Which of 13 crystals that contain lutetium has an effective electron mass of 1.07 mₑ, to within 0.03 mₑ? The effective electron mass is obtained candidate by candidate from WC calculations in SIESTA 5.4.2.

From earlier calculations, the candidates have the following values of band gap.

```
candidate  structure  band gap (eV)
Lu2ScAlO6       C2/m          3.804
LaLuAl2O6       Imm2          4.314
LaLu2ScO6       P3m1          3.518
LaLuO3          P3m1          3.992
Lu2ScAlO6         R3          4.496
LiLuF4        I4_1/a          7.367
LuGaO3          C2/m          3.037
LuScO3          P3m1          3.561
LuScV2O8       I-4m2          2.685
LuScO3        I4/mcm          0.763
NaLuTi2O6       Amm2          2.294
Li2LuYF8         I-4          7.565
LaLuO3        I4/mcm          2.264
```

For crystals that contain lutetium, previous results show a smaller effective electron mass in most cases where the band gap is larger. This relation directs the search.

LuScO3 (I4/mcm) is taken first and gives 1.37 mₑ.

The value lies above the target. The search therefore moves to NaLuTi2O6, with a larger band gap of 2.294 eV, and obtains 1.45 mₑ.

Contrary to the guide, the result for NaLuTi2O6 lies further from the target. The band gap alone does not decide the outcome, so the search proceeds. As the result exceeds the target, the next candidate has a larger band gap. This is LaLuAl2O6, at 4.314 eV, which gives 0.85 mₑ.

Joining the two latest results by a straight line gives a band gap of roughly 3.573 eV for the target. Among those left, LuScO3 (P3m1) (3.561 eV) is nearest, and its result is 0.98 mₑ.

Following a straight line through the two most recent results leads to a band gap near 3.040 eV. The next candidate is therefore LuGaO3, at 3.037 eV, giving 0.33 mₑ.

The result for LuGaO3 moved away from the target, contrary to the rule of thumb, so the band gap does not determine the outcome alone. The search continues. Since the result is too low, LuScV2O8 is chosen next for its smaller band gap (2.685 eV). Its calculation yields 1.06 mₑ.

This crystal is therefore the one sought, and the search ends.